The question was which of these 10 crystals of space group P-43m that contain arsenic reaches a density of 5.70 g/cm³, give or take 0.07 g/cm³. I worked through them one by one with LDA in CP2K 2026.2. These are the candidates, each with its known mean atomic mass:

| candidate | mean atomic mass (u) |
|---|---|
| In4SbAs3 | 100.7 |
| Cu3AsSe4 | 72.7 |
| Cu3AsS4 | 49.2 |
| B4Sb3As | 60.4 |
| In4As3P | 89.4 |
| In4Sb3As | 112.4 |
| Ga4Sb3As | 89.9 |
| Al4Sb3As | 68.5 |
| Al4SbAs3 | 56.8 |
| Al4AsN3 | 28.1 |

For crystals of space group P-43m that contain arsenic, previous results suggest that a higher mean atomic mass tends to mean a higher density, and I picked candidates accordingly.

For Al4SbAs3, my first calculation, I got 3.97 g/cm³. That was too low. I tried In4Sb3As next, with a mean atomic mass of 112.4 u, which is higher, and found 5.80 g/cm³. A linear estimate from the two latest results gives a mean atomic mass near 109.4 u. I picked In4SbAs3, whose mean atomic mass of 100.7 u is closest, and found 5.74 g/cm³. So this one fits, and I did not need to look further.